Target: a band gap of 2.39 eV for AlB3N4 (Imm2), within 0.01 eV. Setting to vary: pressure. Each value is calculated with rev-vdW-DF2 in VASP. Before these calculations, the structures had been relaxed with r2SCAN+rVV10. Runs are possible only at 0, 1, 2 and 4 GPa.

First run: 2 GPa. Result: 2.32 eV. That is below the target. A single run cannot tell the direction, so we also try 1 GPa. It gives 2.39 eV. Close enough. The search stops after two runs.